Target: an effective hole mass of 0.14 mₑ within 0.02 mₑ, among 10 crystals that contain sulfur. Each candidate was calculated individually with PBE using the unnamed plane-wave code.

For each candidate, the band gap is available from earlier calculations and is given in the following table.

```
candidate    structure  band gap (eV)
CaMg2HgS4          R3m           1.27
Li8S3O           Pm-3m           3.03
ZnCd2S3           Imm2           1.24
LiCuS            P-42m           0.64
AuBiS2           P-6m2           0.88
ZnBe3Se3S          R3m           2.64
ZnCd4HgSe5S         P1           0.38
Pb4Te2SeS         Fmmm           0.44
ZrHfTi2S8           P2           0.57
Cd6TeSeS4         C222           0.65
```

Earlier results for crystals that contain sulfur show that those with a larger band gap mostly have a larger effective hole mass. This trend guided the choice of candidates.

For Li8S3O, the first candidate, the calculated effective hole mass is 0.80 mₑ.

This is above the target, so a crystal with a smaller band gap was chosen next: Pb4Te2SeS, whose band gap is 0.44 eV. It gives 0.13 mₑ.

With this result within the tolerance, the search is complete. It required two runs.